The question was at which biaxial strain in the (0001) plane ScGaN2 (R-3m) would have a shear modulus of 96.6 GPa, to within 1.0 GPa. Calculations with PBEsol in Quantum ESPRESSO were used to answer it. For this question, the available settings were -1, 0, +1 and +2 %, and each run used one of these values.

At +2 %, the first calculation gave 86.1 GPa. With the first result too low at the outermost setting, only one direction was left to search. I then ran 0 %, and it gave 105.9 GPa. The last two runs, joined by a straight line, pointed to about +0.9 %. Since the nearest available setting was +1 %, the run was made there. It gave 96.3 GPa. This was within the tolerance of the target, so the search ended.